Goal: find the share of Ge replaced by Si at which Ge (diamond) has a density of 2.25 g/cm³, within 0.10 g/cm³. We use PBE calculations in VASP. Values are available at 0, 25, 62.5, 87.5 and 100 %. Other settings have no entries.

We start at 87.5 %. This gives 2.69 g/cm³.

This is above the target, and the direction is not yet known. The next run is at 100 % and gives 2.28 g/cm³. This is within the tolerance. The search ends here.